The volume per atom of PdPt3Si2Ge2 (Pm) should come to 15.44 Å³, within 0.01 Å³. The question is which strain along [100] under uniaxial stress achieves this, and PBEsol calculations in VASP 6.6.1 settle it. The calculations could be run only at -1.6, -0.8, 0, +0.8 and +1.6 %.

A first run at +0.8 % returns 15.52 Å³. The result is too high. Basic physics says that stretching a crystal usually gives it more volume. This makes 0 % the sensible next setting. It returns 15.48 Å³. A straight line through the last two runs reaches the target at about -0.80 %. The nearest available setting is -0.8 %, which gives 15.44 Å³. The value falls within the tolerance. With three runs, the search is complete.